**Which of the crystals of space group Amm2 has the wanted minimum optical phonon frequency**

The task is to find, among 12 crystals of space group Amm2, one whose minimum optical phonon frequency is 59.17 cm⁻¹, within 4.00 cm⁻¹. I calculate candidates one by one with PBE in the unnamed plane-wave code. We already have the bulk modulus for every candidate from earlier calculations. They are:

```
candidate    bulk modulus (GPa)
Al4SbAsP2                 67.86
Ca2NbBiO6                 46.09
AlIn3Sb2P2                49.19
Ta6CN5                   299.95
VFeB2                    264.58
Pd4Pt2Si2Ge              159.67
Ba2ZrTiO6                122.94
W2Si3Ge                  206.07
Mg3CdSeS3                 51.70
Zr3TiN2                  179.11
IrMoO5                   197.75
Sr4In2PN                  27.34
```

Among crystals of space group Amm2, a higher bulk modulus mostly goes with a higher minimum optical phonon frequency, according to earlier results. That guides which candidate I try.

The first candidate is Pd4Pt2Si2Ge, with a minimum optical phonon frequency of 44.85 cm⁻¹. Since the result lies below the target, I pick Zr3TiN2, whose bulk modulus is higher at 179.11 GPa. It gives 56.90 cm⁻¹. This lies within the tolerance, so the search ends with this crystal after two runs.